**Tuning the band gap of KI (CsCl type) by biaxial strain in the (110) plane**

At what biaxial strain in the (110) plane does the band gap of KI (CsCl type) reach 3.055 eV, within 0.005 eV? Calculations with LDA in Elk 10.4.9 were used to find out. Structures were relaxed with PBEsol first, and the properties were then calculated on those fixed structures with a different method. Calculations are available only at the following settings: 0, +0.8, +1.6 and +2.4 %.

The search begins at +1.6 %, which gives 3.018 eV. This falls short of the target, but a single run cannot tell which way to go. A second run at +2.4 % gives 2.982 eV.

From the last two runs, a linear estimate places the target at about +0.78 %. At +0.8 %, the closest available setting, the result is 3.055 eV. That is close enough to the target of 3.055 eV, and the search ends.

The runs described in this entry are summarised below, in the order in which they were run.

```
strain (%)  band gap (eV)
1.6                 3.018
2.4                 2.982
0.8                 3.055
```